The aim is the shear strain between [11-20] and [1-100] that brings the mean nearest-neighbour distance of BN (P6_3/mmc) to 1.4453 Å within 0.0006 Å. The calculations use rev-vdW-DF2 in VASP. Calculations are available only at 0, +1.12, +2.25 and +3.38 %.

The first run, at 0 %, gives 1.4491 Å.
Because the first run, at the end of the range, produced a value above the target, the search continued on the only side left. The run at +2.25 % gave 1.4409 Å.
From the last two runs, a linear estimate puts the target at about +1.0 %. The closest available setting is +1.12 %, which gives 1.4450 Å.
The target of 1.4453 Å is thus met within the tolerance, and the search stops here.